Finding the right strain along [100] under uniaxial stress for a chosen minimum direct gap in W3MoS8 (Imm2)

The question here is which strain along [100] under uniaxial stress brings the minimum direct gap of W3MoS8 (Imm2) to 1.354 eV, within 0.008 eV. We answer it with LDA calculations in SIESTA. Only -4.5, -3, -1.5 and 0 % are available as settings for the runs.

A first calculation at 0 % yields 1.520 eV. The opening run sat at one end of the range of settings, and its value was too high. With only one direction left to explore, we move to -3 %, which produces 1.423 eV. On a straight line through the last two points, the target sits at about -5.1 %. The closest setting available is -4.5 %, with a result of 1.354 eV. That is within the tolerance, so the search ends here after three runs.